The aim is to find, among 13 films that contain gallium, one with a surface energy of 1.27 J/m² to within 0.04 J/m². Candidates are calculated one after another using SevenNet-l3i5 in SevenNet. The following table lists the mean nearest-neighbour distance of each candidate, known from earlier calculations.

```
candidate          crystal structure    film  mean nearest-neighbour distance (Å)
Al2Ga3P5(11-20)                  R3m   3.9 Å                                2.316
Ga2InSb2As(11-20)               P3m1   6.6 Å                                2.600
AlGaO3(11-20)                    R3c   9.8 Å                                1.869
Al3Ga2(010)                     C2/m  10.3 Å                                2.765
GaSb(100)                      I-4m2   8.2 Å                                2.813
AlGaBi2(11-20)                  P3m1   8.9 Å                                2.735
Al2Ga2PN3(110)                  Fmm2   9.5 Å                                1.922
ZnAl2Ga2Pt(010)                  R3m   4.2 Å                                2.509
Ga4InSb5(11-20)                  R3m   8.9 Å                                2.676
GaInSb2(11-20)                   R3m  11.2 Å                                2.717
GaInSbP(11-20)                  P3m1   8.5 Å                                2.522
GaInBi2(001)                P4_2/nmc  19.7 Å                                3.014
GaAlAs2(100)                  Pmn2_1   8.0 Å                                2.459
```

Among films that contain gallium, a larger mean nearest-neighbour distance has mostly gone with a lower surface energy in earlier results. The choice of candidate follows this.

The search starts with Al2Ga3P5(11-20), whose surface energy is found to be 0.65 J/m².

Since the result falls short of the target, the next candidate is AlGaO3(11-20), with a smaller mean nearest-neighbour distance of 1.869 Å. Its result is 1.50 J/m².

Joining the last two results by a straight line gives a mean nearest-neighbour distance of roughly 1.990 Å for the target. With a mean nearest-neighbour distance of 1.922 Å, Al2Ga2PN3(110) is the closest of those left, and its result is 1.33 J/m².

The search ended without a match. Based on the results gathered and the rule that guided the search, the wanted crystal was expected to have a mean nearest-neighbour distance between 1.922 Å and 2.316 Å, yet none of the untried candidates fell within that range. The closest result was that of Al2Ga2PN3(110), at 1.33 J/m².